### Matching a wanted surface energy within films with (10-10) faces

Which of 10 films with (10-10) faces has a surface energy of 0.345 J/m², within 0.070 J/m²? We calculate the surface energy one candidate at a time with PBE in VASP 6.6.1.

Earlier calculations already provide the mean nearest-neighbour distance for every candidate, listed here.

| candidate | crystal structure | film | mean nearest-neighbour distance (Å) |
|---|---|---|---|
| AlN(10-10) | wurtzite | 8.1 Å | 1.830 |
| ZrAlNi(10-10) | P-62m | 17.9 Å | 2.568 |
| HfNi2Sb(10-10) | P6_3/mmc | 11.0 Å | 2.511 |
| PtSb(10-10) | NiAs type | 14.6 Å | 2.754 |
| CuSe(10-10) | NiAs type | 6.7 Å | 2.516 |
| AlGa2N3(10-10) | P-3m1 | 10.3 Å | 1.980 |
| Al3Ga3Sb3As2P(10-10) | P31m | 6.3 Å | 2.498 |
| MgTe(10-10) | P6_422 | 14.2 Å | 2.785 |
| CrGeTe2(10-10) | P-3m1 | 7.2 Å | 2.800 |
| AlIn5N6(10-10) | P31m | 5.3 Å | 2.031 |

The choice is guided by earlier results for films with (10-10) faces: where the mean nearest-neighbour distance is larger, the surface energy is mostly lower. The first result, for ZrAlNi(10-10), is 2.086 J/m². This is too high, so the next candidate has a larger mean nearest-neighbour distance: CrGeTe2(10-10), with 2.800 Å. It gives 0.199 J/m². A linear estimate from the last two results gives a mean nearest-neighbour distance of about 2.782 Å. The closest remaining candidate is MgTe(10-10), at 2.785 Å, which yields 0.324 J/m². The result is close enough to 0.345 J/m², and this crystal completes the search.